This search concerns CdGeAsN (P3m1). We want the pressure at which its density is 6.03 g/cm³, within 0.01 g/cm³. All runs use SevenNet-0 in SevenNet. Pick the setting from this list: 0, 1, 2 and 3 GPa. Other values cannot be run.

The search starts at 0 GPa, with a result of 5.76 g/cm³. With 2 GPa we get 5.95 g/cm³. We chose this setting because the last value was too low and pressure raises the density. From the last two runs, a straight line points to about 2.8 GPa. We use 3 GPa, the nearest available setting. The result is 6.04 g/cm³. With 6.04 g/cm³ at 3 GPa, the target is met. In total we made three runs.